# Finding the pressure that gives Sb (Pm-3m) its wanted lattice parameter a

For Sb (Pm-3m), we search for the pressure that brings the lattice parameter a to 3.022 Å, within 0.004 Å. Each run uses PBEsol in VASP. The available runs use 0, 1.5, 3, 4.5 and 6 GPa, and nothing lies in between.

At 0 GPa, the first calculation yields 3.068 Å. So far the value is too high. We know that pressure usually shortens the lattice parameters. This points to 1.5 GPa as the next setting, and it yields 3.043 Å. A straight line through the last two runs reaches the target at about 2.8 GPa. The nearest available setting is 3 GPa, and it gives 3.020 Å. This meets the target of 3.022 Å within the tolerance, after three runs in total.